Among 15 crystals that contain bismuth, one was sought with an elastic constant C11 of 182.60 GPa, within 7.00 GPa. The PBEsol calculations, run in the unnamed code, took one candidate at a time. Earlier calculations had already given the formation energy of each candidate, as listed below.

```
candidate        structure  formation energy (eV/atom)
BaBi                 P-6m2                       -0.88
ThBi2               P4/nmm                       -0.57
Ga2InBi2P             P3m1                        0.05
Bi2Se3               P-3m1                       -0.37
Gd4BiSbN4           P4/mmm                       -0.93
CaBiAsO6              P312                       -1.61
YBi              rock salt                       -0.97
Ca2ScBiO6              R-3                       -2.50
In2BiAs              I-42d                       -0.05
Li4TaV2BiO12            R3                       -2.14
LiMgBi        half-Heusler                       -0.29
BaSrBiCl            P4/mmm                       -1.52
Hf4BiAsP2            P-6m2                       -1.07
In3Bi2P               P3m1                        0.04
AgSnBi                R-3m                        0.06
```

Previous calculations on crystals that contain bismuth had shown a tendency for the elastic constant C11 to be lower when the formation energy was higher. That tendency guided which candidate came next. The search began with YBi, which gave 146.58 GPa. With the result too low, the next pick was BaSrBiCl, whose formation energy was lower at -1.52 eV/atom. It gave 48.45 GPa. With BaSrBiCl, the result drifted away from the target, showing that the formation energy was not the whole story. The search carried on. With the result too low, the next pick was Ca2ScBiO6, whose formation energy was lower at -2.50 eV/atom. It gave 254.35 GPa. Joining the last two results with a straight line suggested a formation energy near -2.16 eV/atom. Li4TaV2BiO12, at -2.14 eV/atom, was the nearest remaining choice and gave 185.15 GPa. The match was close enough to 182.60 GPa, and the search among the crystals ended with this one.